Among 8 films that contain zirconium, we seek one whose electron affinity equals 3.7 eV within 0.1 eV, evaluating the candidates one after another with WC in SIESTA. Before these calculations, the structures had been relaxed with PBEsol. The table below gives the band gap of each candidate, taken from earlier calculations.

```
candidate      crystal structure                    film  band gap (eV)
ZrHfO4(110)               I4_1/a                   3.6 Å            3.6
ZrTiO4(010)               P2_1/m                   5.4 Å            3.4
ZrPtGe(110)         half-Heusler                  10.8 Å            0.2
ZrHgS3(11-20)               R-3c                   6.6 Å            0.7
ZrO2(001)                      –   8 Å, O at the surface            3.8
Zr3S2O4(001)                   –   8 Å, S at the surface            1.4
Zr3Se2O4(001)                  –  8 Å, Se at the surface            0.8
Zr2N2O(001)                 Pnma                  16.8 Å            0.8
```

For films that contain zirconium, earlier results indicate that the electron affinity is mostly smaller where the band gap is larger, and the search made use of this.

1. We begin with Zr3Se2O4(001), which gives 5.1 eV.
2. With the result too high, the search moves to ZrTiO4(010), whose band gap of 3.4 eV is larger, and obtains 3.8 eV.

The search thus ends with this crystal as the one that was sought.